My question here is simple: what strain along [0001] under uniaxial stress brings the minimum direct gap of NaHF2 (R-3m) to 7.95 eV, give or take 0.01 eV? To find out, I ran r2SCAN calculations in VASP. I could only run the calculations at -3.6, -2.4, -1.2 and 0 %, so the answer has to come from those settings.

I began with -2.4 %, which gives 7.91 eV. The value is below the target. With only one point I cannot yet tell the direction, so my second run is at -3.6 %, giving 7.85 eV.

By a straight line through the last two points, the target should lie around -1.6 %. At -1.2 %, the nearest setting, the result is 7.95 eV. Since this is within the tolerance, there was no need for another run.

Laid out in one place, and in the order in which they were made, the runs look like this.

| strain (%) | minimum direct gap (eV) |
|---|---|
| -2.4 | 7.91 |
| -3.6 | 7.85 |
| -1.2 | 7.95 |